We searched among 12 crystals of space group R3m for one with a minimum direct gap of 0.31 eV, within 0.05 eV, calculating the minimum direct gap of one candidate at a time with PBEsol+D3(BJ) in Quantum ESPRESSO 7.5. Before these calculations, the crystal structures had been relaxed with PBEsol.

The known mean atomic mass of each candidate is given below.

\begin{tabular}{lr}
\hline
candidate & mean atomic mass (u) \\
\hline
Mg2Zn3O5 & 32.5 \\
RbGeI3 & 107.8 \\
AlB4P4N & 20.8 \\
Zn7Se3S4 & 58.8 \\
Ca2Zn3O5 & 35.6 \\
GaAl3As4 & 56.3 \\
AlB4As4N & 38.4 \\
Al7SbAs5P & 51.2 \\
Mg2TeSe & 63.8 \\
AlBN2 & 16.5 \\
InGaZnO4 & 44.8 \\
Zn2TeSe & 84.3 \\
\hline
\end{tabular}

Earlier data on crystals of space group R3m showed a higher mean atomic mass mostly paired with a smaller minimum direct gap. The next candidate was chosen with this in mind.

A first run was made for Al7SbAs5P, giving 0.69 eV. The last value exceeded the target, so Mg2TeSe, with its higher mean atomic mass of 63.8 u, was calculated next, giving 1.65 eV. For Mg2TeSe, the result went the wrong way despite the rule of thumb. Clearly mean atomic mass was not all that mattered, and the search continued. Since the last result was too high, a candidate with a higher mean atomic mass was taken. For RbGeI3 (107.8 u), 0.29 eV was obtained. This crystal met the target within the tolerance, and the search ended after three runs.